Problem: which of 11 crystals of four elements has a minimum direct gap of 0.94 eV, within 0.08 eV? I calculate the minimum direct gap with PBEsol in VASP, one candidate at a time.

I start from the mean nearest-neighbour distances found in earlier calculations, listed here for each candidate.

```
candidate    structure  mean nearest-neighbour distance (Å)
AlCoBi2O6           R3                                1.995
YV2BiO8            I-4                                1.836
Sr2MgSi2O7     P-42_1m                                1.810
CaHf2SnO6       P4/mmm                                2.199
BaSc2SnO6          R32                                2.050
MgBe3Ge4P8          C2                                2.221
CdPbTeS            R3m                                2.877
Sc3Al3Ga2N8         Pm                                1.934
Mg3Zn5SeS7        P3m1                                2.356
Mg4ZnSnO6        P-3m1                                2.147
VPb2AsO6          Amm2                                1.871
```

Earlier results for crystals of four elements show that those with a larger mean nearest-neighbour distance mostly have a smaller minimum direct gap. I use this to choose the next candidate.

My first choice is Mg4ZnSnO6, which gives 1.07 eV. The value is too high, so the next candidate is CaHf2SnO6, with a larger mean nearest-neighbour distance of 2.199 Å. It yields 2.81 eV. Contrary to the rule of thumb, CaHf2SnO6 brings me further from the target. I note that the mean nearest-neighbour distance is not all that counts and carry on. To bring the value down I need a larger mean nearest-neighbour distance, so I calculate CdPbTeS (2.877 Å) and find 0.89 eV. This crystal meets the requirement, and the search ends.